### Finding a crystal with a chosen work function among films that contain germanium

This search looks among 11 films that contain germanium for one whose work function is 3.964 eV within 0.030 eV, calculating candidates one by one with PBE in GPAW 26.7.0. For each candidate, the mean nearest-neighbour distance has already been calculated, and these values are collected in the following table.

\begin{tabular}{lrrr}
\hline
candidate & crystal structure & film & mean nearest-neighbour distance (Å) \\
\hline
CaGe2(11-20) & CdI2 type & 6.1 Å & 2.7795 \\
W2MoSi3Ge3(010) & Cm & 7.0 Å & 2.5627 \\
ZrTiGe2(010) & Amm2 & 3.9 Å & 2.6877 \\
TiGe2(100) & Fddd & 5.1 Å & 2.4500 \\
NiPd2RuGe2(001) & P-4m2 & 13.0 Å & 2.4970 \\
NiGe(010) & Pmmn & 6.7 Å & 2.3810 \\
CaAl2Ge2(11-20) & P-3m1 & 6.3 Å & 2.6445 \\
Fe3Si2Ge(10-10) & – & 7 Å, Ge at the surface & 2.3621 \\
W5Si5Ge3Sn2(100) & – & 8 Å, Sn at the surface & 2.6123 \\
VWSi2Ge2(010) & Cmmm & 16.1 Å & 2.5865 \\
FeGe(001) & P2\_13 & 4.7 Å & 2.3771 \\
\hline
\end{tabular}

Earlier results for films that contain germanium show that those with a larger mean nearest-neighbour distance mostly have a smaller work function, and this guided the choice of candidates.

The first candidate is NiPd2RuGe2(001), whose work function comes out as 4.650 eV.

Since the result lies above the target, we turn to a crystal with a larger mean nearest-neighbour distance, namely ZrTiGe2(010) (2.6877 Å), which yields 3.955 eV.

The search thus ends with this crystal as the one that was sought.